### Matching a target minimum direct gap within crystals of space group P3m1 that contain sulfur

The task is to find, among 12 crystals of space group P3m1 that contain sulfur, one with a minimum direct gap of 0.787 eV within 0.070 eV. Each candidate is calculated in turn with r2SCAN in VASP 6.6.1.

For each candidate, earlier calculations provide the mean nearest-neighbour distance:

| candidate | mean nearest-neighbour distance (Å) |
|---|---|
| Mg3Se2S | 2.51 |
| HgPb2Te2S | 2.86 |
| BaHfS3 | 2.67 |
| Mg2Zn4Se3S3 | 2.41 |
| Cd4Hg2SeS5 | 2.57 |
| Mg3HgSeS3 | 2.49 |
| Ge3TeSeS | 2.65 |
| MgCdS2 | 2.48 |
| Zn4SeS3 | 2.35 |
| SrHfS3 | 2.64 |
| CaHfS3 | 2.62 |
| Mg5HgSe2S4 | 2.48 |

Guide for the choice: in earlier results for crystals of space group P3m1 that contain sulfur, the minimum direct gap is mostly smaller where the mean nearest-neighbour distance is larger.

1. The search begins with MgCdS2, which gives 2.483 eV.
2. Above the target: a larger mean nearest-neighbour distance is needed, and BaHfS3, at 2.67 Å, gives 1.905 eV.
3. Since the value is too high, the search moves to a larger mean nearest-neighbour distance. The choice is HgPb2Te2S (2.86 Å), which gives 0.812 eV.

The search therefore ends here, after three runs, with the crystal that reaches 0.787 eV.